## Which strain along [110] under uniaxial stress gives CuBSe2 (I-42d) the required transverse strain

The task is to find the strain along [110] under uniaxial stress at which the transverse strain of CuBSe2 (I-42d) reaches -0.39 %, within 0.08 %. PET-MAD-S 1.6 calculations in UPET 0.3.1 provide the answer. The available runs cover -3, -1.5, +1.5 and +3 % and no settings in between.

The first run, at -3 %, gives 0.84 %. The current result is too high, and a crystal that is stretched in one direction usually shrinks across it. The search therefore tries -1.5 % next and obtains 0.41 %. From the last two runs, a linear estimate gives about +1.3 %. The closest setting is +1.5 %, and it gives -0.41 %. The result lies within the tolerance, which ends the search after three runs.